Which of 10 crystals that contain indium has an estimated Vickers hardness of 3.61 GPa, within 0.05 GPa? The estimated Vickers hardness is calculated with PBE in the unnamed code, one candidate at a time.

Below is the bulk modulus for each candidate, as found in earlier calculations.

```
candidate,structure,bulk modulus (GPa)
AlGa2InSbAs3,Cm,52.78
In4SbAsP2,R3m,48.70
In6AsP5,C222,57.54
AlIn3As2P2,R3m,57.93
Al3In3Sb2AsP3,Pmm2,55.37
GaInSbAs,I2_12_12_1,46.16
GaIn4Sb5,I-4m2,37.87
In3AsP2,P3m1,54.26
GaIn3N4,P-43m,131.80
GaIn3As2P2,R3m,56.11
```

Among crystals that contain indium, a higher bulk modulus has mostly gone with a higher estimated Vickers hardness in earlier results. The choice follows this trend.

The search starts with GaIn3N4, which gives 9.13 GPa. The last result is too high. A lower bulk modulus points to In4SbAsP2 (48.70 GPa), which gives 3.63 GPa. This is the crystal that was looked for, so the search ends.